Search of crystals that contain niobium for a set value of Sommerfeld coefficient

This section records a search among 12 crystals that contain niobium for one with a Sommerfeld coefficient of 1.25 mJ/(K²·mol of atoms), with a tolerance of 0.09 mJ/(K²·mol of atoms). Candidates are calculated one after another with PBEsol+DMFT using w2dynamics. All crystal structures were relaxed beforehand with r2SCAN. DMFT describes the paramagnet at 600 K.

Previous calculations give the quasiparticle mass enhancement for each of the candidates. These values are set out in the table that follows.

```
candidate  structure  mass enhancement
Ta4NbC4         I4/m               1.0
Nb4AlSiN2      P-6m2               1.1
Zr3NbC4         Cmmm               1.0
TiNbWC3         P3m1               1.0
Ta3NbO5           Cm               1.0
Nb3Ni          Pm-3n               1.2
NbWSi2C4        P3m1               1.0
TaNb            R-3m               1.0
Nb15In         Pm-3m               1.1
NbNi3         I4/mmm               1.3
BaSrNb2O6      Fm-3m               1.2
NbAl6Mo       P4/mmm               1.4
```

In earlier results for crystals that contain niobium, a larger Sommerfeld coefficient was mostly found where the quasiparticle mass enhancement was larger. This relation, limited to crystals that contain niobium, is used to select candidates.

First, BaSrNb2O6 is calculated, giving a Sommerfeld coefficient of 0.82 mJ/(K²·mol of atoms). The result is below the target, which points to a crystal with a larger quasiparticle mass enhancement. NbNi3, whose quasiparticle mass enhancement is 1.3, gives 1.14 mJ/(K²·mol of atoms). That falls short, so the next candidate is NbAl6Mo, with a larger quasiparticle mass enhancement of 1.4. The calculation gives 1.53 mJ/(K²·mol of atoms). The search ends here without a result. By the rule applied and the data gathered, the quasiparticle mass enhancement of the wanted crystal ought to lie between 1.3 and 1.4. No remaining candidate has a value in this window. The closest approach was 1.14 mJ/(K²·mol of atoms), for NbNi3.